Our question concerns ZrHf3O8 (I-42m): what share of Hf replaced by Ti brings its volume per atom to 10.749 Å³, give or take 0.040 Å³? To find out, we run PBEsol calculations in VASP. You are limited to the settings 0, 33.3, 66.7 and 100 %, and no runs can be made at values in between.

The first calculation, at 66.7 %, yields 10.529 Å³.

This is too low, and from a single run we cannot tell which way to go, so we make a second run at 0 %. It gives 10.867 Å³.

Fitting a straight line through the last two runs, we expect the target at about 23 %, so the next run is at 33.3 %, the nearest possible setting. It gives 10.743 Å³.

That is close enough to the target of 10.749 Å³, and the search stops after three runs.